This search asks which of 11 crystals of space group Immm reaches a maximum zone-centre phonon frequency without LO shift of 521 cm⁻¹, with a tolerance of 20 cm⁻¹. The calculations use PBEsol in the unnamed plane-wave code and treat the candidates one by one. The table below lists the bulk modulus of all candidates, taken from calculations done earlier.

```
candidate	bulk modulus (GPa)
CoNi4Si10	163
TiIr2WO8	275
Sc4AlN5	218
SrCa2O3	88
Ti3CN2	290
Hf3CN2	272
Mg4ZnO5	163
Y2Se3	45
Hf3WO8	235
La5As4P	72
Nb2CuSi2	199
```

Earlier results for crystals of space group Immm show that those with a higher bulk modulus mostly have a higher maximum zone-centre phonon frequency without LO shift as well, and we can use this to guide our choice.

Our first choice is Mg4ZnO5. Its maximum zone-centre phonon frequency without LO shift turns out to be 605 cm⁻¹. This is too high, so we next try a crystal with a lower bulk modulus: SrCa2O3, whose bulk modulus is 88 GPa. It gives 534 cm⁻¹. That is close enough to 521 cm⁻¹, which makes this crystal the one we wanted. We needed two runs to find it.